On the biaxial strain in its plane required for a prescribed minimum direct gap of Bi2Te2Se (single layer)

The aim is to identify the biaxial strain in its plane for which Bi2Te2Se (single layer) exhibits a minimum direct gap of 0.44 eV within 0.01 eV. The calculations employ LDA+SOC as implemented in FLEUR MaX-R8.1. The geometries used here were obtained from an earlier relaxation with PBEsol. Runs could be performed exclusively at -2, -1, 0, +1 and +2 %, and no intermediate settings were considered.

A first calculation is made at 0 %, giving 0.47 eV.
The result exceeds the target. As the direction of the dependence is not yet known, a further run at +1 % is performed, yielding 0.44 eV.
This value lies within the tolerance, and the search therefore ends after two runs.